# The formation energy of crystals that contain antimony and the search for a target value

The aim was to find, among 11 crystals that contain antimony, a crystal with a formation energy of -0.3350 eV/atom within 0.0400 eV/atom. Calculations used PW91 in SIESTA, one candidate after another.

For each candidate, the table gives the known mean atomic mass.

| candidate | structure | mean atomic mass (u) |
|---|---|---|
| Y2TaSbO8 | P2 | 51 |
| Ga6SbAs2P3 | P3m1 | 65 |
| AlGaInSb3 | Imm2 | 96 |
| Sc5Sb2N7 | I-4m2 | 40 |
| Al6SbAs2P3 | P3m1 | 44 |
| In6SbAs2P3 | P3m1 | 88 |
| In2SbP | R3m | 96 |
| Li2MgSb | P6_3/mmc | 40 |
| In5Sb4N | R3m | 108 |
| GaIn2Sb2P | P3m1 | 96 |
| Al4Ga3Sb5As2 | R3m | 77 |

Earlier results for crystals that contain antimony show that those with a higher mean atomic mass mostly have a higher formation energy. We used this to guide the choice. The first calculation, for Y2TaSbO8, gives -2.9499 eV/atom. The value is too low. The next candidate, In5Sb4N, has a higher mean atomic mass of 108 u and gives 0.0815 eV/atom. The result exceeds the target. AlGaInSb3, with its lower mean atomic mass of 96 u, gives -0.1683 eV/atom. A linear estimate places the target near a mean atomic mass of 88 u. The closest remaining candidate is In6SbAs2P3, with 88 u, which gives -0.2059 eV/atom. A straight line through the last two results puts the target at a mean atomic mass of about 61 u. Of the remaining candidates, Ga6SbAs2P3 comes nearest (65 u). It gives -0.3072 eV/atom. The result lies within the tolerance. This crystal is the one sought for a target of -0.3350 eV/atom, found after five runs.